Target: a band gap of 4.671 eV for MgO (rock salt), within 0.010 eV. The setting varied is strain along [001] under uniaxial stress, and each run is carried out with PBE in Elk. Structural relaxation was carried out separately, using PBEsol, before the properties were calculated. The permitted settings are fixed at -1.6, -0.8, 0, +0.8 and +1.6 %, and no other values can be requested.

The first run, at +0.8 %, gives 4.702 eV. The value is above the target. With only one point, the direction is not yet known, so the next run is at -0.8 %, giving 4.791 eV. Drawing a straight line through the two most recent points suggests about +1.36 %. The closest setting that can be used is +1.6 %, yielding 4.644 eV. Neither +0.8 % nor +1.6 % gives a result within the tolerance, although the target of 4.671 eV lies between their values and no setting exists between them. The best available is +1.6 % with 4.644 eV. By straight-line interpolation, the target would be reached at about +1.23 %.